## Finding the biaxial strain in the (0001) plane that gives PdPt (R-3m) a set mean nearest-neighbour distance

Goal: a mean nearest-neighbour distance of 2.66 Å ± 0.01 Å for PdPt (R-3m), by varying the biaxial strain in the (0001) plane. Calculations: MS2, VASP. Runs are possible only at -3, -2, -1 and 0 %.

The first run, at 0 %, gives 2.75 Å. Value too high. Since stretching a crystal usually moves its atoms apart, next: -1 %, giving 2.72 Å. The last two runs, joined by a straight line, point to about -3.0 %. At -3 %, the closest available, the result is 2.66 Å. The target of 2.66 Å is met within the tolerance, and the search stops here.